One at a time, 14 crystals of two elements are calculated with PBE in VASP until one reaches a density of 4.82 g/cm³, within 0.40 g/cm³.

The table lists the known mean atomic mass of each candidate.

```
candidate	structure	mean atomic mass (u)
BSe	zinc blende	44.89
TaAg3	Cu3Au type	126.14
B3P	Pm-3m	15.85
AlP	P4_2/mnm	28.98
Zr2H3	P-3m1	37.09
Li4Cl	P-62m	12.64
Li3O	Fdd2	9.20
CuW3	Pm-3n	153.77
Cs2Cl	R-3m	100.42
NaF	Cm	20.99
Be2Ir	P6/mmm	70.08
NaAu	Cm	109.98
ScSi	R-3m	36.52
GeI	rock salt	99.77
```

Within crystals of two elements, earlier results indicate that the density is mostly higher where the mean atomic mass is higher. This guides which candidate comes next.

1. The first run, on TaAg3, yields 11.60 g/cm³.
2. Above the target. Next is BSe, whose mean atomic mass is lower at 44.89 u, giving 4.90 g/cm³.

The search ends here. This crystal meets the target of 4.82 g/cm³.